We look for the strain along a shortest lattice vector under uniaxial stress that brings the mean nearest-neighbour distance of GeC (single layer) to 1.8740 Å, with a tolerance of 0.0005 Å, using revPBE+D3(BJ) calculations in Quantum ESPRESSO 7.5. The runs are restricted to -0.8, 0, +0.8 and +1.6 %, and no other settings can be used.

The first calculation is made at 0 % and gives 1.8712 Å.

The value so far is too low. Since stretching a crystal usually moves its atoms apart, the next setting should be +1.6 %, which gives 1.8743 Å. The target of 1.8740 Å is met within the tolerance, and the search ends here.